A Fermi velocity of 10.2 ×10⁵ m/s, within 0.4 ×10⁵ m/s, is the target. The 10 candidates are crystals that contain silver, and each is calculated individually with r2SCAN+D3(BJ) in GPAW.

For each candidate, the mean nearest-neighbour distance is available from earlier calculations. The table that follows gives these values.

```
candidate  structure  mean nearest-neighbour distance (Å)
AlAg         WC type                                 2.76
Li3Ag          Fm-3m                                 2.75
ZnAg       CsCl type                                 2.70
MgAg       CsCl type                                 2.84
CdAg       CsCl type                                 2.87
Cd2AgAu      Heusler                                 2.88
LiMg2Ag      Heusler                                 2.85
AgSe2N          Imm2                                 1.89
GaAgTeSe         R3m                                 2.55
Zn2AgAu      Heusler                                 2.71
```

Within crystals that contain silver, earlier results show a trend. Those whose mean nearest-neighbour distance is larger mostly have a Fermi velocity that is higher. This trend guides which candidate is taken next.

Beginning with LiMg2Ag, the calculated Fermi velocity is 11.1 ×10⁵ m/s. Since the result is too high, AlAg is chosen next for its smaller mean nearest-neighbour distance of 2.76 Å. It yields 10.0 ×10⁵ m/s. With this result, the target of 10.2 ×10⁵ m/s is met within the tolerance. The crystal sought has thus been found.